## Solution: the strain along [001] under uniaxial stress needed for a given uniaxial stress of GaInN2 (Cm)

We look for the strain along [001] under uniaxial stress that brings the uniaxial stress of GaInN2 (Cm) to 7.42 GPa, allowing a deviation of 0.70 GPa. Each run uses PBEsol in VASP. We are restricted to runs at -3, -1.5, +1.5 and +3 %.

At -1.5 %, the first calculation gives -3.58 GPa.

The value so far is too low. Since more stretching needs more tensile stress, the next setting to try is +3 %, which gives 7.42 GPa.

This is within the tolerance of the target, so the search ends here.